For AlGa3In2N6 (Cm), the biaxial strain in the (100) plane is varied until the minimum direct gap equals 0.943 eV within 0.004 eV. Each run uses PBE in Quantum ESPRESSO. For this search, runs are limited to -1.2, 0, +1.2 and +2.4 %.

A first calculation at 0 % gives 0.970 eV.

The result exceeds the target, and one run gives no direction. The second run, at +1.2 %, yields 0.944 eV. That lies within the tolerance, so no further run is needed. Total: two runs.